The question is: what share of Al replaced by Si brings the density of states near the Fermi level of AlRu (CsCl type) to 0.132 states/eV per atom, to within 0.030 states/eV per atom? The calculations use PBEsol in Quantum ESPRESSO. For this question, the set of allowed settings is fixed: 0, 25, 50, 75 and 100 %.

At 50 %, the first run gives 0.391 states/eV per atom.

This is too high. One run does not show which direction to go, so a second run is made at 100 %. It gives 0.148 states/eV per atom.

This is within the tolerance, so the search ends.